## Tuning the mean nearest-neighbour distance of ScInGeSe4 (I-4m2) by biaxial strain in the (001) plane

For ScInGeSe4 (I-4m2), the biaxial strain in the (001) plane is adjusted until the mean nearest-neighbour distance comes to 2.673 Å, within 0.001 Å. The mean nearest-neighbour distance is calculated with PBEsol in GPAW 26.7.0. Runs are available only at 0, +1, +2 and +3 %.

At 0 %, the first run gives 2.694 Å. The starting setting was the most extreme one available. Its value exceeded the target. Settings on the far side do not exist, so the search moved the other way. With +1 %, the value is 2.691 Å. The step went the right way. It did not reach the target, so +2 % is next. It gives 2.682 Å. A linear estimate from the last two runs puts the target near +3.0 %. The closest setting is +3 %, which gives 2.673 Å. No further runs are needed. The tolerance is met.